We seek the pressure at which Zr2PbO3 (P-6m2) has a density of 8.751 g/cm³ (tolerance 0.040 g/cm³). The density is calculated with PBEsol, using GPAW. We may carry out runs at 0, 3, 6 and 9 GPa and at no intermediate or additional settings.

Run 1 at 6 GPa: 8.992 g/cm³. At present the value is too high. It is known that pressure raises the density, so the search moves to 0 GPa. This gives 8.467 g/cm³.

A straight line through the last two runs reaches the target at about 3.2 GPa. The nearest available setting is 3 GPa, which gives 8.763 g/cm³. The result agrees with the target of 8.751 g/cm³ within the tolerance, so no further runs are needed.